Which of 15 crystals that contain sulfur has a density within 0.10 g/cm³ of 4.05 g/cm³? Candidates are calculated one by one with PBE in the unnamed code. The mean atomic mass is already known for every candidate and is listed below.

| candidate | structure | mean atomic mass (u) |
|---|---|---|
| La2BeSb2S | P-6m2 | 93.7 |
| SiSn3S8 | Pmmm | 53.4 |
| GaCuSeS | P-4 | 61.1 |
| FeCu2GeS4 | I-42m | 48.0 |
| RbKDy2S4 | C2/m | 72.2 |
| In2GeTe2S2 | Imm2 | 88.8 |
| Cd3Ge3Te5S | Pmmm | 102.1 |
| Cd2HgS3 | Cmc2_1 | 86.9 |
| GeSb2Te2S2 | I-4m2 | 90.8 |
| MgAlInS4 | Imma | 42.0 |
| MoSn3S8 | R-3m | 59.0 |
| MgCd2Se2S | I-4m2 | 73.2 |
| Cr2SO9 | Cmmm | 23.3 |
| Hf3SnTeSe2S5 | Cm | 91.7 |
| La2NiS4 | I4/mmm | 66.4 |

In earlier results for crystals that contain sulfur, the mean atomic mass and the density mostly rise together: a higher mean atomic mass comes with a higher density. This is used to select candidates.

For the first candidate, Cd2HgS3, the density comes out as 5.49 g/cm³. Above target. Next is SiSn3S8, chosen for its lower mean atomic mass (53.4 u), with the result 3.88 g/cm³. Joining the two most recent results by a straight line indicates a mean atomic mass of about 56.9 u. Among those left, MoSn3S8 (59.0 u) lies nearest and gives 4.05 g/cm³. The value falls inside the tolerance. This is the crystal the search was for.